I ran PBEsol in Quantum ESPRESSO to find the strain along [0001] under uniaxial stress at which CdS (wurtzite) reaches a minimum direct gap of 1.06 eV. The tolerance was 0.01 eV. I can only run it at 0, +1, +2 and +3 %.

At 0 %, the first result is 1.09 eV.
My first run sat at the very end of the available settings. Its value came out too high. So the search can only move in one direction. I ran +2 % next. The result is 1.02 eV.
From the last two runs, a linear estimate gives about +0.9 %. The closest available choice is +1 %. The result there is 1.06 eV.
That result meets the target within the tolerance. No further runs are needed.

The table below lists every run in the order it was done.

| strain (%) | minimum direct gap (eV) |
|---|---|
| 0 | 1.09 |
| 2 | 1.02 |
| 1 | 1.06 |